The aim is to find the biaxial strain in the (001) plane for which NaAlH4 (I4_1/a) has a band gap of 6.778 eV, to within 0.020 eV. Calculations with G0W0@PBE, carried out in VASP 6.6.1, serve this purpose. The calculations rest on crystal structures obtained beforehand by relaxation with PBE. Only the settings -4.5, -3, -1.5 and 0 % are accessible to calculation.

A first calculation is carried out at 0 % and returns 7.128 eV. Because the initial run employed an extreme setting and its result exceeded the target, the search can continue in one direction only. The setting -3 % is taken next and yields 6.901 eV. A straight line through the last two runs reaches the target at about -4.6 %. The nearest available setting is -4.5 %, which gives 6.779 eV. The result is therefore close enough to the target of 6.778 eV, and the search ends after three runs.